We search 13 films with (010) faces for one with an ionisation energy of 4.5 eV, within 0.1 eV, computing candidates one by one with PBE in VASP 6.6.1. Before these calculations, the crystal structures were relaxed with PBEsol. Known values of the band gap, taken from earlier calculations, are given for all candidates in the table.

```
candidate        crystal structure             film  band gap (eV)
GaInS3(010)                     Cc           13.3 Å          1.589
SiGe(010)                     Ama2  5.5 Å, H-capped          1.947
Al2GaAs3(010)                 Imm2           12.1 Å          0.985
MgGeN2(010)                 Pna2_1           16.6 Å          2.276
ZnCdSe2(010)                    Cm           10.3 Å          1.649
ScAlN2(010)                   C2/m            4.5 Å          0.387
SnPb2TeSe2(010)               Imm2            6.2 Å          0.923
ZrHfO4(010)                 P2_1/m            7.1 Å          3.530
Li3AuS2(010)                  Ibam           16.9 Å          2.071
Ge2PNO(010)                     Cc           12.4 Å          1.330
Bi4PClO4(010)                 C2/m            7.7 Å          1.047
AlHO2(010)                    Pnma            5.7 Å          4.434
AlInCu2O4(010)                C2/m            7.6 Å          0.307
```

Guiding the search is a trend seen earlier in films with (010) faces, whose members with a larger band gap mostly show a higher ionisation energy.

1. A first run on SnPb2TeSe2(010) yields 4.1 eV.
2. Too low. Moving to a larger band gap, we try Ge2PNO(010) (1.330 eV) and get 5.6 eV.
3. A straight line through the last two results puts the target at a band gap of about 1.032 eV. Of the candidates left, Bi4PClO4(010) comes nearest with 1.047 eV, and it gives 4.5 eV.

With this result, the crystal that was looked for is found after three runs.